We seek, among 15 crystals that contain titanium, a crystal whose density is 10.7 g/cm³, to within 0.2 g/cm³. Candidates are calculated one after another with rev-vdW-DF2 in CP2K. The candidates and their known mean atomic masses appear in the table.

| candidate | mean atomic mass (u) |
|---|---|
| MgTiO3 (R-3) | 24.03 |
| TiTa (R-3m) | 114.41 |
| Ti3Al2W3C4 (P-3m1) | 66.43 |
| TiWSe4 (Pmma) | 91.27 |
| TiAlC2 (P4/mmm) | 24.72 |
| TiPtSe4 (C2/m) | 93.14 |
| SrTiO3 (Amm2) | 36.70 |
| Ti2CuRu (P4/mmm) | 65.09 |
| TiWSi4 (F222) | 57.34 |
| Ti3Ta3Al2C4 (P-3m1) | 65.70 |
| ZrHfTiTe2Se4 (Cm) | 98.74 |
| TiAl (I4_1/amd) | 37.42 |
| TiGeSb (P4/nmm) | 80.75 |
| Ti2Sn3S10 (C2/m) | 51.50 |
| Ti2NbN3 (Immm) | 38.44 |

Earlier work on crystals that contain titanium shows a common tendency. Those with the higher mean atomic mass mostly also have the higher density. The next candidate is chosen with this in mind. Starting with ZrHfTiTe2Se4, we obtain 6.2 g/cm³. This is too low, so a crystal with a higher mean atomic mass comes next. It is TiTa, with a mean atomic mass of 114.41 u, and it gives 10.7 g/cm³. The result falls within the tolerance around the target. This crystal is therefore the one looked for, found after two runs.